Finding the pressure that gives BaNa4N2 (I4_1/amd) the wanted volume per atom

We looked for the pressure at which the volume per atom of BaNa4N2 (I4_1/amd) comes to 21.1 Å³, give or take 0.1 Å³. All runs were done with PW91 in SIESTA. The available runs cover 0, 2, 4 and 6 GPa, and nothing in between or beyond.

The search begins at 0 GPa, with a result of 22.4 Å³.

So far the result is too high. We know that pressure lowers the volume per atom, so the search moves to 4 GPa. That run gives 20.3 Å³.

Drawing a straight line through the last two results puts the target near 2.5 GPa. The nearest setting we can use is 2 GPa, with a result of 21.2 Å³.

This lands within the tolerance around the target of 21.1 Å³, so no further runs are needed.

For reference, this is the full set of runs, in the order in which we made them.

\begin{tabular}{lr}
\hline
pressure (GPa) & volume per atom (Å³) \\
\hline
0 & 22.4 \\
4 & 20.3 \\
2 & 21.2 \\
\hline
\end{tabular}